### Finding a target volume per atom for CsPbBrCl2 (P4/mmm) by varying the biaxial strain in the (100) plane

We want to find the biaxial strain in the (100) plane at which CsPbBrCl2 (P4/mmm) has a volume per atom of 35.1 Å³, allowing 0.1 Å³ either way. Each run is a calculation with PBEsol in GPAW. Runs are available at -3, -2, -1 and 0 % and at no other settings.

Our starting point is 0 %, which gives 37.0 Å³.

The value so far is too high. We know that stretching a crystal usually gives it more volume, so the next setting to try is -1 %. It gives 36.3 Å³.

A linear estimate from the last two runs points to about -2.7 %. The nearest setting available is -3 %, and there the result is 35.1 Å³.

This is close enough: -3 % gives 35.1 Å³, so the target of 35.1 Å³ is met after three runs.

It helps to collect all the runs in one place, so the table below gives them in the order they were made.

\begin{tabular}{lr}
\hline
strain (\%) & volume per atom (Å³) \\
\hline
0 & 37.0 \\
-1 & 36.3 \\
-3 & 35.1 \\
\hline
\end{tabular}